# Target minimum optical phonon frequency in crystals that contain phosphorus: candidate search

Target: a minimum optical phonon frequency of 70 cm⁻¹, within 3 cm⁻¹, among 9 crystals that contain phosphorus. Candidates are calculated one at a time with PET-OMAD-S in UPET.

For each candidate, the bulk modulus is already available from earlier calculations. Values are listed below.

| candidate | bulk modulus (GPa) |
|---|---|
| YMg2PC (P4mm) | 79.1 |
| TaNb3P4 (C2) | 182.9 |
| In2BAsP2 (Imm2) | 77.7 |
| In5AsP4 (Cm) | 62.8 |
| MoP (Pnma) | 202.0 |
| Al3SbAsP (Imm2) | 65.4 |
| Al5InP6 (P31m) | 78.9 |
| Ga3In2As4P (R3m) | 60.7 |
| LaScP (I4/mmm) | 73.9 |

Guide for the choice: in earlier results on crystals that contain phosphorus, those with a higher bulk modulus mostly had a higher minimum optical phonon frequency.

Starting with Ga3In2As4P, the calculation gives 34 cm⁻¹. Below target. YMg2PC, whose bulk modulus is higher at 79.1 GPa, gives 140 cm⁻¹. By a linear estimate from the last two results, the target lies at about 66.9 GPa in bulk modulus. Next is Al3SbAsP (65.4 GPa): 70 cm⁻¹. This crystal matches the target of 70 cm⁻¹. The search ends after three runs.